Screening crystals that contain cadmium by Young's modulus

I looked for one of 9 crystals that contain cadmium with a Young's modulus of 54.6 GPa within 3.0 GPa, calculating the candidates one by one with SevenNet-0 in SevenNet.

Earlier calculations already give us the formation energy for every candidate, listed here:

```
candidate,formation energy (eV/atom)
ScInCdO4 (R3m),-2.10
Cd4TeSeS2 (Cm),-0.58
Na3LuCdSe4 (P-43m),-0.98
MgZn2CdS4 (P3m1),-0.90
Zn2CdSnO4 (Pm),-1.23
Cd3Pb3Te3Se2S (Cm),-0.45
CdAg2GeSe2S2 (Fmm2),-0.33
Mg2Zn2CdO5 (Imm2),-1.84
Cd2Ge2N3Cl3 (R3),-0.21
```

Within crystals that contain cadmium, earlier results point to a lower Young's modulus for those with a higher formation energy in most cases, so I used that as a guide.

For ScInCdO4, the first candidate, the Young's modulus came out as 94.1 GPa. Since the result is above the target, I picked Zn2CdSnO4, whose formation energy is higher, at −1.23 eV/atom. It came out at 57.4 GPa. So this is the crystal in question, and the search ended after two runs.